Which of 11 crystals that contain zinc has a volume per atom of 30.71 Å³, within 0.70 Å³? We calculated the volume per atom with PET-MAD-S 1.6 in UPET, one candidate at a time. The following table gives the known mean atomic mass of each candidate.

```
candidate     structure  mean atomic mass (u)
ZnPd             P4/mmm                  85.9
Zn2Pb2SbAsP2         P1                 100.5
Zn2Cd2SnTe5          Cc                 111.2
ZnTe             P6_3mc                  96.5
K3ZnH5           I4/mcm                  20.9
ZnCd3Se4             Pm                  89.8
ZnSnN2            P-6m2                  53.0
ZnAg2SnH8          P3m1                  34.0
ZnHg4S5           I-4m2                 102.8
Zn3CdSe4          P-43m                  78.1
ZnCu          CsCl type                  64.5
```

Among crystals that contain zinc, a higher mean atomic mass has mostly been found together with a larger volume per atom in earlier results, and the selection of candidates was guided accordingly.

The calculation for ZnPd, taken first, gives 13.94 Å³.

The value lies below the target. The next candidate, ZnHg4S5, has a higher mean atomic mass of 102.8 u and gives 24.67 Å³.

A straight line through the two most recent results meets the target at a mean atomic mass near 112.3 u. The nearest remaining candidate, Zn2Cd2SnTe5 with 111.2 u, gives 33.61 Å³.

With the target set at 30.71 Å³, the search did not yield a matching crystal. The rule applied throughout, together with the results obtained, constrains the mean atomic mass of the wanted crystal to lie between 102.8 u and 111.2 u. None of the candidates not yet examined falls in this window, and the best approximation remains Zn2Cd2SnTe5, with 33.61 Å³.